Search for the biaxial strain in the (001) plane that brings the band gap of Sc2Al3InN6 (Amm2) to 0.40 eV, within 0.02 eV, using PBE calculations in GPAW 26.7.0. We are restricted to -2, -1, 0, +1 and +2 %. Any other setting cannot be run.

Began at 0 % and got 0.62 eV. Result above target, direction not yet known. A further run at +1 % gives 0.71 eV.

A straight line through the last two runs reaches the target at about -2.4 %. Nearest available setting is -2 %, which gives 0.41 eV. Inside the tolerance, so search finished. Total: three runs.